To find which of 8 crystals of space group I-4 has a band gap of 4.7 eV within 0.1 eV, candidates are calculated singly with r2SCANh in VASP. Geometries were taken from a prior relaxation with PBEsol.

The table lists the known mean atomic mass of every candidate.

\begin{tabular}{lr}
\hline
candidate & mean atomic mass (u) \\
\hline
LiGaHg2Te4 & 124 \\
ZrHf2TiO8 & 52 \\
GaAgHg2Te4 & 136 \\
GaCdSbS4 & 62 \\
BaSrHfTiO6 & 55 \\
AlInCu2Se4 & 73 \\
GaCuHg2Te4 & 131 \\
GaCdBiS4 & 74 \\
\hline
\end{tabular}

Earlier results for crystals of space group I-4 show that those with a higher mean atomic mass mostly have a smaller band gap. This trend guided the choice of candidates.

First, LiGaHg2Te4 is calculated: 1.3 eV. Too low, so the search moves to a lower mean atomic mass. ZrHf2TiO8, with 52 u, gives 4.7 eV. The search ends with this crystal, which meets the target of 4.7 eV after two runs.